# Finding the share of In replaced by Al at which InAgO2 (P6_3/mmc) reaches a given volume per atom

A value of the share of In replaced by Al is looked for at which the volume per atom of InAgO2 (P6_3/mmc) lies within 0.2 Å³ of 15.6 Å³. The calculations are done in MACE 0.3.16 with MACE-MPA-0. Calculations can be run only at the following settings: 0, 16.7, 50, 83.3 and 100 %.

The search is started at 100 %, where 11.5 Å³ is obtained.
The first run was made at an end of the range, and the value obtained was too low. Only the settings on one side therefore remain, so 83.3 % is tried next. It gives 12.1 Å³.
The last step went in the right direction but not far enough. The next run is therefore made further on, at 16.7 %, and gives 14.7 Å³.
The direction of the last step was correct, but a larger change is needed. The calculation is therefore repeated at 0 %, and 15.6 Å³ is found.
The required accuracy has been reached, and the search is finished with four runs.